At which biaxial strain in the (0001) plane does the maximum zone-centre phonon frequency without LO shift of AlIn2Sb2As (P3m1) come to 351.6 cm⁻¹, within 0.4 cm⁻¹? Calculations with r2SCAN in VASP 6.6.1 are used to answer this. Calculations are available only at the following settings: -1.2, 0, +1.2 and +2.4 %.

The first run, at 0 %, gives 348.6 cm⁻¹. That falls short of the target, but one point alone does not indicate which way to go. A second run at -1.2 % gives 351.4 cm⁻¹. That is close enough to 351.6 cm⁻¹, and no further runs are made. In total two runs were needed.